Runs with MACE-MPA-0 in MACE determine at which biaxial strain in the (0001) plane the volume per atom of Zn8SeS7 (P3m1) comes to 20.218 Å³, within 0.040 Å³. Calculations can be run at -1.5, -0.75, 0, +0.75 and +1.5 % only.

At 0 % the result is 20.645 Å³. The current value is too high. It is known that stretching a crystal usually gives it more volume. The next setting is therefore -1.5 %, giving 20.211 Å³. The result is within the tolerance, and the search stops. By interpolation, exactly 20.218 Å³ corresponds to about -1.476 %.